At what share of Al replaced by In does the lattice parameter c of AlP (NiAs type) come to 5.86 Å, within 0.04 Å? This is answered by calculations with r2SCAN, carried out in VASP. The settings covered by the runs are 0, 12.5, 62.5, 75 and 100 %. No other settings can be checked with this data.

A first run is made at 0 %. It gives 5.71 Å.

The search started at one end of the available settings. That first value is too low, so the remaining candidates all lie on one side, and 12.5 % comes next. Its result is 5.84 Å.

This meets the target of 5.86 Å within the tolerance. The search took two runs in total.